## Finding the strain along [0001] under uniaxial stress that sets the transverse strain of Mg2SiSnO6 (R3)

At which strain along [0001] under uniaxial stress does the transverse strain of Mg2SiSnO6 (R3) reach 0.5 %, within 0.1 %? We answer this with MACE-MPA-0 calculations in MACE 0.3.16. We can only run the calculations at -3, -1.5, +1.5 and +3 %.

A first calculation at -1.5 % returns 0.2 %. The value so far is too low. Since a crystal that is stretched in one direction usually shrinks across it, the next setting is -3 %. It gives 0.5 %. This is within the tolerance, so the search ends.